# Which biaxial strain in the (0001) plane gives Hf2Ru2AsP (P-6) the wanted density of states near the Fermi level

Search for Hf2Ru2AsP (P-6): at what biaxial strain in the (0001) plane is the density of states near the Fermi level equal to 0.53 states/eV per atom, within 0.01 states/eV per atom? Each run is an LDA calculation in GPAW 26.7.0. Runs are available only at -2, -1, 0, +1 and +2 %.

The search starts at 0 %. The result is 0.48 states/eV per atom. The value is below the target. With one run the direction is not known, so the second run is at +1 %. Result: 0.53 states/eV per atom. This is within the tolerance. The search ends.